### Finding the biaxial strain in the (001) plane at which TaNbN2 (Imm2) reaches a chosen volume per atom

The question here is at which biaxial strain in the (001) plane the volume per atom of TaNbN2 (Imm2) reaches 11.105 Å³, within 0.020 Å³. Calculations with r2SCAN in VASP answer it. Keep in mind that we can only run the calculations at 0, +0.8, +1.6 and +2.4 %, so the answer has to be one of those settings.

A first run at 0 % gives 10.838 Å³.

The current result is too low, and stretching a crystal usually gives it more volume. Putting those two together, the next setting to try was +1.6 %. It gave 11.094 Å³. That is close enough to 11.105 Å³, so no further runs were needed.